### Matching a target maximum zone-centre phonon frequency without LO shift within a set of crystals with the rock-salt structure

Among 11 crystals with the rock-salt structure, the goal is a maximum zone-centre phonon frequency without LO shift of 104 cm⁻¹, within 9 cm⁻¹. Candidates are calculated individually with rSCAN using VASP 6.6.1. For each candidate we already have the volume per atom from earlier calculations:

```
candidate  volume per atom (Å³)
AgCl                       21.2
InN                        12.5
HfN                        11.4
ScN                        11.4
PbS                        26.4
KCl                        30.9
KF                         18.6
YS                         21.0
CsCl                       42.8
YSe                        23.8
YAs                        24.6
```

For crystals with the rock-salt structure, earlier results show that those with a larger volume per atom mostly have a lower maximum zone-centre phonon frequency without LO shift. That helps decide which candidate to try next. I started with KF, whose maximum zone-centre phonon frequency without LO shift comes out as 200 cm⁻¹. That is too high, so the next candidate should have a larger volume per atom: YAs, with 24.6 Å³. It gives 177 cm⁻¹. The value is above the target. A crystal with a larger volume per atom is needed, so I took KCl (volume per atom of 30.9 Å³), and it gives 149 cm⁻¹. Drawing a straight line through the last two points, the target corresponds to a volume per atom near 41.0 Å³. The nearest remaining crystal is CsCl (42.8 Å³), which gives 101 cm⁻¹. This crystal matches the target within tolerance, which ends the search.